The search covers 10 crystals of four elements, with the goal of a minimum direct gap of 0.53 eV to within 0.07 eV. Candidates are calculated one by one with LDA as implemented in SIESTA.

For each candidate, the formation energy has already been calculated. These values are given in the table that follows.

| candidate | structure | formation energy (eV/atom) |
|---|---|---|
| KMg2GaS4 | I-42m | -1.326 |
| SiSnPbO6 | P2 | -1.573 |
| Li3TaNb2O9 | Cm | -2.915 |
| ZnPb3Se2S2 | Cm | -0.446 |
| MgScS2I | I-4m2 | -1.668 |
| ZnInPTe | R3m | -0.239 |
| Li5GaTeN2 | P4/mmm | -0.686 |
| Mo4TeSe6S | Pm | -0.718 |
| Y3Sc3InN7 | R3m | -2.091 |
| Y2Ni2SiTe | R3m | -0.827 |

Earlier results for crystals of four elements indicate that the formation energy and the minimum direct gap mostly move in opposite directions. Candidates with a higher formation energy are therefore expected to have a smaller minimum direct gap.

For the first candidate, ZnPb3Se2S2, the calculated minimum direct gap is 1.30 eV. Because the last result is too high, the search moves to a crystal with a higher formation energy, namely ZnInPTe (-0.239 eV/atom). The result is 0.52 eV. This crystal meets the target of 0.53 eV within the tolerance, and the search ends after two runs.